Picking a crystal from the crystals of space group P3m1 by its minimum direct gap

Question for this entry: which of the 12 crystals of space group P3m1 reaches a minimum direct gap of 2.37 eV (within 0.07 eV)? Each candidate gets its own G0W0@PBE calculation in VASP. Before these runs, the structures were relaxed with rev-vdW-DF2.

For each candidate I already have the mean atomic mass:

```
candidate   mean atomic mass (u)
ScGe2SbTe5                   106
WMoTe2Se2                    115
Ge2BiSbS5                     71
Mo2Te3Se                     109
YGa2BN4                       37
ScGe2SbSe5                    79
Ge2BiSbTe5                   124
Zn2GeSe3                      73
B2SeC                         28
PtSn2SeS5                     75
InGe2BiS5                     70
ScGe2SbS5                     52
```

Earlier results for crystals of space group P3m1 show that those with a higher mean atomic mass mostly have a smaller minimum direct gap. I use this to choose the next candidate.

For B2SeC, the first candidate, the result is 4.19 eV.

Above target. Next candidate: ScGe2SbSe5, mean atomic mass 79 u, which is higher. It gives 0.93 eV.

The linear estimate from the last two results is a mean atomic mass of about 56 u. The closest remaining candidate is ScGe2SbS5, at 52 u, which gives 1.01 eV.

Below target. Next candidate: YGa2BN4, mean atomic mass 37 u, which is lower. It gives 2.42 eV.

This is within tolerance, so the search ends here after four runs.